A crystal with a chosen Young's modulus among crystals of space group R3m that contain tin

Among 14 crystals of space group R3m that contain tin, the task is to find one with a Young's modulus of 101.61 GPa, within 10.00 GPa. Candidates were run with PET-OMAD-S in UPET 0.3.1, one by one. Previous calculations already provide the volume per atom for all candidates. They are collected in the table.

| candidate | volume per atom (Å³) |
|---|---|
| CdSnBiSb | 35.62 |
| Si2Ge2Sn | 23.52 |
| SiGe4SnN8 | 10.20 |
| Mg4SnTe4Se | 25.77 |
| GeSnSeS | 22.79 |
| Ti4PdPt3SiSn3 | 18.63 |
| Ge11Sn3 | 25.25 |
| In3Au2Sn | 23.63 |
| Si4SnC5 | 11.41 |
| Si8GeSn | 21.51 |
| Sn4TeSeS6 | 24.40 |
| MgSnN2 | 14.06 |
| Si5Ge4Sn | 22.34 |
| Si5Ge2Sn3 | 24.39 |

Within crystals of space group R3m that contain tin, the volume per atom and the Young's modulus have mostly moved in opposite directions in earlier results: a larger volume per atom, a lower Young's modulus. That helps decide where to look.

A first calculation for In3Au2Sn yields a Young's modulus of 34.38 GPa.

That is too low, so a crystal with a smaller volume per atom comes next: Ti4PdPt3SiSn3, with a volume per atom of 18.63 Å³. It gives 152.18 GPa.

Drawing a straight line through the two most recent results gives a volume per atom of roughly 20.78 Å³. Among those left, Si8GeSn (21.51 Å³) is nearest, and its result is 105.12 GPa.

That matches the target of 101.61 GPa, and the search ends with this crystal.